Using Quantum ESPRESSO and PBEsol, we look for the biaxial strain in the (001) plane at which the calculated band gap of YSc3In2N6 (Amm2) equals 0.734 eV, allowing a deviation of 0.010 eV. Only -3.6, -2.4, -1.2 and 0 % are available as settings for the runs, and any answer must be chosen from among them.

The first calculation, at 0 %, yields 0.769 eV. Since the first run already sat at an end of the range and came out too high, the search can only move the other way. −1.2 % gives 0.705 eV. Although the target of 0.734 eV lies between the results for −1.2 % and 0 %, which are neighbours among the available settings, neither result is close enough to count. The best we can report is −1.2 %, giving 0.705 eV. Interpolating linearly between the two results suggests that the target would be reached at about −0.7 %.